Which of 12 crystals that contain strontium has a heat capacity at 300 K of 24.4 J/(K·mol of atoms), within 0.2 J/(K·mol of atoms)? To find out, we calculate the heat capacity at 300 K with PET-OMAD-S in UPET, one candidate at a time. To guide the search, the mean atomic mass of each candidate is listed below:

| candidate | structure | mean atomic mass (u) |
|---|---|---|
| SrPb3Te4 | Pm-3m | 152.5 |
| SrRh2 | cubic Laves | 97.8 |
| SrCaTe2 | P4/mmm | 95.7 |
| SrW2PbO8 | I-4 | 65.9 |
| Sr3CaBr2N2 | Pm | 61.3 |
| SrLi | CsCl type | 47.3 |
| Sr3SbN | Pm-3m | 79.7 |
| Sr4H4BrCl3 | I4mm | 45.1 |
| Sr2NCl | R-3m | 56.2 |
| SrMo2PbO8 | I-4 | 51.2 |
| BaSrAl8 | Cmmm | 44.1 |
| SrGe2 | CdI2 type | 77.6 |

For crystals that contain strontium, earlier results show that mean atomic mass and heat capacity at 300 K tend to rise together: a higher mean atomic mass mostly means a higher heat capacity at 300 K. We use this to pick the next candidate.

First up is SrMo2PbO8, and its heat capacity at 300 K is 19.9 J/(K·mol of atoms). That falls short of the target, which points to a higher mean atomic mass. The choice is SrRh2, with a mean atomic mass of 97.8 u, and it comes out at 24.7 J/(K·mol of atoms). The linear estimate from the last two results is a mean atomic mass of about 94.9 u. That makes SrCaTe2, with 95.7 u, the nearest remaining match, and it gives 24.7 J/(K·mol of atoms). That is too high, so the next pick has a lower mean atomic mass: SrGe2, at 77.6 u. It gives 24.3 J/(K·mol of atoms). With 24.3 J/(K·mol of atoms), SrGe2 is within range of 24.4 J/(K·mol of atoms), and the search ends after four runs.